Here we search 12 crystals that contain lead for a maximum zone-centre phonon frequency without LO shift of 507.35 cm⁻¹, allowing 30.00 cm⁻¹. The calculations use PET-OMAD-S+D3(BJ) in UPET and treat one candidate at a time. Below, the candidates are listed with their mean atomic mass, which we know beforehand.

| candidate | structure | mean atomic mass (u) |
|---|---|---|
| PbTiO3 | cubic perovskite | 60.6 |
| Si2GePbO8 | Pm | 38.7 |
| Si5PbC6 | P31m | 35.0 |
| CsPbIBr2 | Amm2 | 125.4 |
| SnPbSb2 | R3m | 142.4 |
| BaSn2PbO6 | Amm2 | 67.8 |
| Zn5PbTe3Se3 | P3m1 | 96.2 |
| Zn4PbTe5 | R3m | 110.7 |
| SrPbAsI | Pmm2 | 124.2 |
| Si5PbN8 | Pm | 32.8 |
| Si5PbC6 | P3m1 | 35.0 |
| SiGePbN4 | Pm | 52.0 |

In earlier results for crystals that contain lead, crystals whose mean atomic mass is higher mostly have a maximum zone-centre phonon frequency without LO shift that is lower. This gives us a reasonable order in which to try the candidates.

1. Our starting candidate is CsPbIBr2. Its maximum zone-centre phonon frequency without LO shift turns out to be 166.02 cm⁻¹.
2. The result is below the target. We therefore choose a candidate with a lower mean atomic mass, namely Zn5PbTe3Se3 at 96.2 u, and obtain 228.06 cm⁻¹.
3. We are below the target, and a crystal with a lower mean atomic mass comes next: PbTiO3, at 60.6 u. Its result is 487.56 cm⁻¹.

This crystal is the one we were looking for, so the search ends here.